### Selecting among crystals that contain manganese by volume per atom

The aim was to identify which of 15 crystals that contain manganese had a volume per atom of 12.955 Å³ within 0.400 Å³. Candidates were calculated one after the other with r2SCAN in VASP 6.6.1. Each candidate is listed below together with its known mean atomic mass.

\begin{tabular}{lrr}
\hline
candidate & structure & mean atomic mass (u) \\
\hline
V2Mn2O7 & C2/m & 29.43 \\
MnFeNi4Pt2 & Pmmm & 91.96 \\
MnFeO3 & R3c & 31.76 \\
Mn3PtAs & P-4m2 & 86.96 \\
MgMnTeSe & Pmm2 & 71.45 \\
V2MnGaCo4 & I4mm & 57.78 \\
Sr2MnO4 & I4/mmm & 42.02 \\
LaMnO3 & Pnma & 48.37 \\
Rb2MnF6 & Fm-3m & 37.76 \\
Ca3Mn2O7 & Cmc2\_1 & 28.51 \\
Mn3GaCo4 & Cmmm & 58.78 \\
MnFe3 & Cu3Au type & 55.62 \\
MnRh & CsCl type & 78.92 \\
MnNi2Sn & Heusler & 72.76 \\
MnCdO3 & I4/mcm & 43.07 \\
\hline
\end{tabular}

For crystals that contain manganese, earlier results indicated that the volume per atom was mostly larger when the mean atomic mass was higher. The choice of candidates followed this trend. First, 28.892 Å³ was obtained for MgMnTeSe. To lower the result, we selected Ca3Mn2O7, whose mean atomic mass of 28.51 u was lower, and obtained 11.130 Å³. A straight line through the last two results placed the target at a mean atomic mass of about 32.92 u. Of the remaining candidates, MnFeO3 came closest, with 31.76 u, and gave 10.048 Å³. Against the expected tendency, MnFeO3 gave a value further from the target. The mean atomic mass was therefore not the only factor, and the search went on. Since the value fell short of the target, the next candidate was chosen with a higher mean atomic mass. The calculation for MnCdO3 (43.07 u) yielded 10.275 Å³. To raise the result, we selected MnFe3, whose mean atomic mass of 55.62 u was higher, and obtained 12.781 Å³. The search among crystals ended here, as this candidate matched the target within the tolerance.